## Locating a prescribed density within a set of crystals of space group P6/mmm

Which of 9 crystals of space group P6/mmm has a density of 5.134 g/cm³, within 0.300 g/cm³? Calculations with r2SCAN in the unnamed plane-wave code are run for one candidate at a time. The candidates and their known mean atomic masses are listed below.

```
candidate	mean atomic mass (u)
LuRh3B2	84.2
NbB2	38.2
HfBe5	37.3
Ti4Al3	38.9
FePb	131.5
LaTiAl4	49.1
YB2	36.8
BaAu5	187.0
FeSb	88.8
```

Earlier results for crystals of space group P6/mmm show that a higher mean atomic mass mostly goes with a higher density. This trend guides the choice of candidates.

For the first candidate, HfBe5, the density is 6.112 g/cm³. The target lies below this value. The next crystal should have a lower mean atomic mass, and YB2, at 36.8 u, is chosen. Its result is 5.037 g/cm³. It meets the target of 5.134 g/cm³ within the tolerance. The search ends after two runs.